To find the strain along [0001] under uniaxial stress at which the transverse strain of Mg5ZnTe6 (P-31m) comes to −0.3 % (within 0.1 %), I did a series of PBEsol calculations with the unnamed code. For the setting itself, the options are limited to -2, -1, +1 and +2 %.

Starting at −2 %, the calculation gave 0.5 %. With the current value too high, and given that a crystal that is stretched in one direction usually shrinks across it, the sensible next step was +1 %. It produced −0.2 %. This lands close enough to the target of −0.3 %, and the search ended after two runs.